Question: at which share of P replaced by Sb does the bulk modulus of GaIn3P4 (P-43m) reach 55 GPa, within 1 GPa? I answer it with PBEsol calculations in the unnamed plane-wave code. The settings available to me are 25, 50, 75 and 100 %, and no others.

Run 1, at 100 %, gives 45 GPa. My first run was at one end of the range of settings, and its value came out too low. That leaves only settings on one side, so I ran 75 % next. It gives 49 GPa. Closer, but not there yet. I go on to 50 %, which gives 55 GPa. This is close enough to 55 GPa, and the search ends.